This section describes a search for the biaxial strain in the (100) plane that brings the density of Al3Ga2Sb5 (Imm2) to 4.84 g/cm³, with a tolerance of 0.01 g/cm³. All runs use PBEsol in VASP. Runs are possible at the following settings only: -2.25, -1.5, -0.75 and 0 %.

The search is started at 0 %, where 4.74 g/cm³ is found. The next setting is -0.75 %, since the value so far is too low and stretching a crystal usually lowers its density. The run with -0.75 % returns 4.79 g/cm³. A linear estimate places the target at about -1.50 %. Since -1.5 % is the nearest setting available, the next run is made there, with a result of 4.84 g/cm³. The target is thereby met within the tolerance, so no further runs are made.